The question is which of 11 crystals of space group P-3m1 that contain oxygen has a band gap of 0.94 eV, within 0.20 eV. The band gap is calculated for one candidate at a time with PBE+D3(BJ) in the unnamed plane-wave code.

The candidates and their known mean atomic masses are:

```
candidate  mean atomic mass (u)
MgO2H2                     11.7
SiO2                       20.0
Rb2O                       62.3
B2O                        12.5
Cs2O                       93.9
MgH2O2                     11.7
Al2Te2O                    65.0
Li2O                       10.0
Ga2O3                      37.5
Al2O3                      20.4
Tl2Te2O                   136.0
```

For crystals of space group P-3m1 that contain oxygen, those whose mean atomic mass is higher have mostly had a band gap that is smaller, according to earlier results. That guides which candidate comes next.

Li2O is calculated first and gives 2.57 eV. Since the value is too high, a higher mean atomic mass is needed. Ga2O3 has 37.5 u and gives 2.21 eV. A linear estimate from the last two results gives a mean atomic mass of about 134.5 u. The closest remaining candidate is Tl2Te2O (136.0 u). Its result is 0.00 eV. A straight line through the last two results puts the target at a mean atomic mass of about 94.1 u. Of those left, Cs2O comes nearest (93.9 u). It gives 0.95 eV. With this, the crystal that meets the target of 0.94 eV is found, and the search ends.